Selecting a crystal from crystals of three elements by its maximum zone-centre phonon frequency without LO shift

The target is a maximum zone-centre phonon frequency without LO shift of 353.1 cm⁻¹, within 9.0 cm⁻¹, and the candidates are 11 crystals of three elements. Calculations with PET-OMat-S in UPET are run for one candidate after another.

For all candidates, the mean atomic mass is available before the search begins. The values are as follows.

| candidate | mean atomic mass (u) |
|---|---|
| Mn3CrGe4 (R3) | 63.42 |
| NiPtMo (Imm2) | 116.57 |
| Hf3Si4Ge7 (Cm) | 82.59 |
| Ni2Ir4Ge3 (Amm2) | 122.68 |
| TaGe2B (P3m1) | 84.25 |
| CoNiPt2 (I-4m2) | 126.95 |
| Ta2VSi6 (C222) | 64.59 |
| LiCu4S4 (P-3m1) | 43.26 |
| Ti2CoPt (P4/mmm) | 87.44 |
| NbWSi4 (Cmmm) | 64.85 |
| AlCuPt (P3m1) | 95.20 |

Among crystals of three elements, a higher mean atomic mass has mostly gone with a lower maximum zone-centre phonon frequency without LO shift in earlier results. This trend guides the choice of candidates.

1. The first candidate is LiCu4S4, with a calculated maximum zone-centre phonon frequency without LO shift of 432.6 cm⁻¹.
2. The last result exceeds the target, so NbWSi4 is calculated next, with a higher mean atomic mass of 64.85 u. It gives 383.9 cm⁻¹.
3. The last two results, joined by a straight line, meet the target at a mean atomic mass of about 78.50 u. Of the remaining crystals, Hf3Si4Ge7 (82.59 u) is closest. It gives 347.0 cm⁻¹.

With this result inside the tolerance, the crystal is identified, and the workflow stops after three runs.